At what share of S replaced by Te does the mean nearest-neighbour distance of Ta2PdSe3S3 (single layer) reach 2.52 Å, to within 0.01 Å? We answer this with MACE-MPA-0 calculations in MACE 0.3.16. Calculations are available only at 0, 33.3, 66.7 and 100 %, so the answer has to be one of these settings.

A first calculation at 0 % yields 2.47 Å. The first run used a setting at the end of the available range, and its result was too low. Only settings on one side therefore remain, and the next to try is 33.3 %, which gives 2.52 Å. The result is therefore acceptable and no further runs are needed.